The search concerns 10 crystals that contain magnesium, and the goal is a Debye temperature of 196.7 K, within 10.0 K. With SevenNet-0 in SevenNet, the candidates are calculated one at a time.

Earlier calculations give the mean nearest-neighbour distance of each candidate, as listed in the following table.

```
candidate    structure  mean nearest-neighbour distance (Å)
Mg2SiGeO6           R3                               1.8680
MgCdSeS           P3m1                               2.5587
MgHgBi          P4/nmm                               3.0083
MgSc4ZnN4F4      F-43m                               2.0720
Mg2Zn3O5         I-4m2                               1.9977
Mg5HgO6           C2/m                               2.1275
MgHfO3            C2/m                               1.9711
MgS           wurtzite                               2.4647
MgSnAs2            R3m                               2.6212
Mg2CuAgAs2       P-4m2                               2.7043
```

Among crystals that contain magnesium, a larger mean nearest-neighbour distance has mostly gone together with a lower Debye temperature in earlier results, and the search makes use of this.

A first calculation, for MgSc4ZnN4F4, yields a Debye temperature of 397.9 K. The result lies above the target. The next candidate therefore has a larger mean nearest-neighbour distance, namely MgS at 2.4647 Å, and gives 377.6 K. Being too high, the value points to a larger mean nearest-neighbour distance. Accordingly, Mg2CuAgAs2 (2.7043 Å) is calculated next, giving 185.8 K. Fitting a straight line to the last two results gives about 2.6907 Å as the mean nearest-neighbour distance for the target. With 2.6212 Å, MgSnAs2 is the nearest candidate left, and it comes out at 190.0 K. With this result inside the tolerance, the search among the crystals stops here.